There are 11 crystals that contain lead to choose from, and the aim is a volume per atom of 12.0 Å³, within 0.7 Å³. Each candidate's volume per atom is computed separately at the PBEsol level in GPAW 26.7.0.

Each candidate's mean atomic mass is known from the outset and appears in the table that follows.

```
candidate,mean atomic mass (u)
Sc4HgPb (P-6m2),97.9
InPbO2 (P4/mmm),88.5
CaFePbBiO6 (F-43m),60.8
HgPbTeS (P3m1),141.9
Pb8Se5S3 (P2/m),134.3
TaPbTe3 (P6_3/mmc),154.2
FePb2BiO6 (P4/mmm),77.5
MnGa3Co3Pb (R3),81.0
SiPbN2F2 (Cmmm),50.2
NbFePb2O6 (P4/mmm),65.9
TiSnPb2O6 (P4mm),67.7
```

Among crystals that contain lead, a higher mean atomic mass has generally gone together with a larger volume per atom in earlier results. The search makes use of this.

For TaPbTe3, the first crystal calculated, the volume per atom is 28.8 Å³. The value lies above the target, and MnGa3Co3Pb, whose mean atomic mass of 81.0 u is lower, is tried next. The result is 13.9 Å³. On a linear estimate from the last two results, the target corresponds to a mean atomic mass of roughly 71.7 u. The closest remaining candidate is TiSnPb2O6, at 67.7 u, which yields 13.1 Å³. To lower the result, a candidate with a lower mean atomic mass is needed, and CaFePbBiO6 (60.8 u) is calculated next, giving 13.2 Å³. With CaFePbBiO6, the value has moved in the wrong direction, so factors other than the mean atomic mass must play a part. The search goes on. As the result exceeds the target, the next candidate should have a lower mean atomic mass. SiPbN2F2, with 50.2 u, yields 11.7 Å³. This is the crystal that was sought, and the search ends after five runs.